## Selecting a crystal from the crystals of three elements by its Debye temperature

Among 11 crystals of three elements, we searched for one with a Debye temperature of 181.7 K, within 20.0 K, calculating one candidate at a time with UPET 0.3.1 at the PET-OMat-S level. The mean atomic mass of each candidate, which was already known, is listed in the following table.

```
candidate,structure,mean atomic mass (u)
NiCuSn8,C222,107
Al4InN5,Immm,29
YNi2Pt3,Cmmm,132
SrRuO3,cubic perovskite,47
Fe2CoPb,F-43m,94
InAu2Pd,P4/mmm,154
GaCuS2,P4/mmm,49
AlNi6Au,P4/mmm,72
HfVO4,P2_1/c,49
TiTaRu2,P2/m,108
LiIn2Ru,Heusler,84
```

Since earlier results for crystals of three elements show that a higher mean atomic mass mostly goes with a lower Debye temperature, the candidates are chosen with this in mind.

A first calculation for SrRuO3 gives 446.3 K.

The value lies above the target, and the next candidate, NiCuSn8, has a higher mean atomic mass of 107 u. It yields 177.6 K.

As this value agrees with 181.7 K within the tolerance, this is the crystal sought, and the search ends here.